In this section I look for the biaxial strain in the (001) plane that brings the in-plane stress of Zn5TeSe3S (Imm2) to 0.62 GPa, within 0.10 GPa, with calculations done in the unnamed code at the PBE level. Only the settings -1.6, -0.8, +0.8 and +1.6 % were available for the runs.

At +1.6 %, the first calculation gives 1.12 GPa.

Physics gives a clear hint here: more stretching needs more tensile stress. With the value too high, the next setting to try was +0.8 %, and it produced 0.57 GPa.

Since this result lies within the tolerance, the search was complete after two runs.